Using VASP with PBE, several runs were made to find the biaxial strain in the (001) plane at which ZnO (rock salt) has a mean nearest-neighbour distance of 2.13 Å, allowing a difference of 0.01 Å. It should be kept in mind that runs are possible only at 0, +1.5, +3 and +4.5 %.

The search starts at 0 %, where the result is 2.17 Å. Since the first result was too high and it came from the setting at the very end of the range, the search had to move in the only direction left. This led to +3 %, which gave 2.10 Å. Following a straight line through the last two points, the target should be reached at about +1.7 %. At +1.5 %, the closest setting available, the result is 2.13 Å. The result is within the tolerance, so the search is complete after three runs.